Which share of Cd replaced by Hg gives CdTe (rock salt) a lattice parameter a of 5.950 Å, to a tolerance of 0.001 Å? Runs with LDA in VASP 6.6.1 settle the question. Results can be obtained at 0, 25, 50, 75 and 100 % and at no other setting.

The initial run is made at 75 % and gives 5.956 Å. The result lies above the target. To learn which way to go, a second calculation is made at 25 %, giving 5.950 Å. The result meets the target within the tolerance, and the search stops here, after two runs.